The goal is a crystal with a band gap on the k-point mesh of 2.02 eV, within 0.07 eV. The candidates are 9 crystals that contain iron. We compute them one after another with PBE+U in VASP 6.6.1. Zero stands for any gap under 0.1 eV.

For guidance, the known mean atomic mass of each candidate appears below.

```
candidate    structure  mean atomic mass (u)
Ba3TiFe2O8        Ama2                  50.0
Cs2MnFeF8       P2_1/c                  44.0
Fe4SiO8            P-1                  29.2
VFeBi2O6          C2/c                  62.1
RbK2Fe3F9     P6_3/mmc                  33.5
LiFeHgF6         P-31c                  41.9
Mg4FeO5           C2/m                  23.3
La3HfFe5O14       P321                  47.8
Cd2FeGeO5       P4/nmm                  48.1
```

The choice of candidates follows a trend in earlier results for crystals that contain iron. There, a higher mean atomic mass mostly comes with a smaller band gap on the k-point mesh.

LiFeHgF6 is calculated first. The result is 2.90 eV. The result is too high. We therefore pick a crystal with a higher mean atomic mass: Ba3TiFe2O8, at 50.0 u. It gives 1.99 eV. With this result inside the tolerance, the search identifies this crystal and stops.